At what biaxial strain in the (0001) plane does LaRu3Si2 (P6/mmm) reach a density of 8.386 g/cm³, to within 0.005 g/cm³? To find out, we run PBEsol calculations in VASP 6.6.1 at several settings. Calculations are possible at -1.2, 0, +1.2 and +2.4 %, and at no other settings.

To begin, we calculate at 0 %. The result is 8.447 g/cm³.

The result so far is too high. Since stretching a crystal usually lowers its density, the next run moves to +1.2 %, which gives 8.388 g/cm³. That is close enough to 8.386 g/cm³, and the search ends after two runs.